**Mean nearest-neighbour distance of Hg2BiBr (R-3m) as a function of pressure**

The task is to locate the pressure for which the mean nearest-neighbour distance of Hg2BiBr (R-3m) equals 3.023 Å, with a tolerance of 0.006 Å. All runs use PBE in VASP 6.6.1. Because the runs were restricted to 0, 2, 4 and 6 GPa, intermediate settings are not considered here.

The search begins at 0 GPa, where the result is 3.111 Å. As the result is too high and pressure usually brings the atoms closer together, the search moves to 2 GPa. That run gives 3.061 Å.

According to a linear estimate from the last two runs, the target lies at about 3.5 GPa. A run at the nearest available setting, 4 GPa, gives 3.025 Å. With this value inside the tolerance, no further runs are needed.